For GaHg (P2_13), which strain along [001] under uniaxial stress gives a uniaxial stress of -0.17 GPa, within 0.02 GPa? I find out by running PBE calculations in VASP 6.6.1. I can only run the calculations at -2, -1, +1 and +2 %, so the answer must be picked from these settings.

I begin with -2 %, which yields 0.24 GPa. My first run already used a setting at one end of the range, and its value came out too high. That leaves only settings on one side, so I try -1 % next. It gives 0.08 GPa.

According to a linear estimate from the last two runs, about +0.6 % should hit the target. The nearest available choice is +1 %. It yields -0.10 GPa. By a straight line through the two most recent points, the target lies at about +1.8 %. At +2 %, the closest setting I can use, I get -0.16 GPa. That is close enough to -0.17 GPa, and the search ends.